Problem: which of 15 crystals that contain sulfur has a band gap of 0.24 eV, within 0.06 eV? The band gap is calculated with PBE+D3(BJ) in Quantum ESPRESSO 7.5, one candidate at a time.

The mean atomic mass of each candidate is already known:

```
candidate      structure  mean atomic mass (u)
Sb2TeSeS          P2_1/m                    96
In4Te2SeS             Pm                   103
NaHS              P4/nmm                    19
Al3GaIn4Se4S4         Pm                    66
SiS2                Pa-3                    31
AlInCdS4             R3m                    55
Zn3SeS2             C222                    57
Ga2SeS              P3m1                    63
Bi2SCl2O           P-4m2                    89
In4SeS3             P3m1                    79
GaS                P-6m2                    51
Ga2SeS             P-3m1                    63
CuHgS2             P-6m2                    82
Ga3InS4             P3m1                    57
Sb4Te3S3              Cm                    97
```

For crystals that contain sulfur, earlier results suggest that a higher mean atomic mass mostly comes with a smaller band gap. The candidates are picked with this in mind.

First comes Ga2SeS (P-3m1). Its band gap is 1.19 eV.

Too high. Next is Bi2SCl2O, chosen for its higher mean atomic mass of 89 u, and it gives 1.24 eV.

The result for Bi2SCl2O moved away from the target, against the rule of thumb, so mean atomic mass is not all that counts. The search continues. Since the value is too high, the search moves to a higher mean atomic mass. The choice is In4Te2SeS (103 u), which gives 0.30 eV.

This is the crystal that was looked for, so the search ends here.